# Search over pressure for a target lattice parameter a in CaBr2 (rutile)

This search aimed to find the pressure that brings the lattice parameter a of CaBr2 (rutile) to 6.621 Å, within 0.010 Å. All runs used r2SCAN in VASP. Only the settings 0, 1, 2 and 3 GPa were available for the runs.

We started at 0 GPa, which gave 6.813 Å. Because pressure usually shortens the lattice parameters and the last result was too high, the next setting followed directly: 1 GPa. Its run gave 6.737 Å. The direction was right, but the step fell short. We went further, to 2 GPa, and got 6.672 Å. From a linear estimate through the last two runs, the target lay at about 2.8 GPa. We ran the nearest available setting, 3 GPa, and got 6.616 Å. The value was within the tolerance, so we stopped after four runs.